# Finding the biaxial strain in its plane that gives Fe2SbPSe6 (single layer) its wanted film height

This search asks at which biaxial strain in its plane Fe2SbPSe6 (single layer) reaches a film height of 3.28 Å, within 0.01 Å. The unnamed code with PBEsol supplies the values. Only the settings 0, +1.5, +3 and +6 % are available for a run, and the search stays within them.

Starting at +6 %, we find 3.09 Å. The search starts at the end of the available range, but the value there is too low. As a result, every remaining candidate lies on one side, and +3 % comes next. It yields 3.22 Å. From a straight line through the last two points, the target lies at about +1.6 %. The nearest setting, +1.5 %, gives 3.28 Å. That is close enough to the target of 3.28 Å, and the search ends here.